The question is at which pressure the mean nearest-neighbour distance of HfTiSiGe (Pmm2) reaches 2.637 Å. A tolerance of 0.001 Å is allowed. Calculations with PBE in VASP answer it. The available settings are 0, 2, 4, 6 and 8 GPa. No others can be used.

First run: at 6 GPa, the value is 2.624 Å. The value so far is too low. We know that pressure usually brings the atoms closer together. The next setting is therefore 4 GPa. It gives 2.631 Å. From the last two runs, a straight line gives about 2.3 GPa. We take 2 GPa, the nearest setting. It returns 2.637 Å. 2.637 Å is close enough to 2.637 Å. The search ends at 2 GPa, after three runs.